Here, PET-MAD-S 1.6 calculations in UPET locate the strain along [111] under uniaxial stress that gives Mo (bcc) a volume per atom of 15.95 Å³ to within 0.01 Å³. Only the settings 0, +1, +2 and +3 % are available for this search.

The first run, at 0 %, gives 15.81 Å³.

The current value is too low. It is known that stretching a crystal usually gives it more volume. This points the search to +2 %, and the run there gives 15.96 Å³.

This lies within the tolerance, so the search stops here.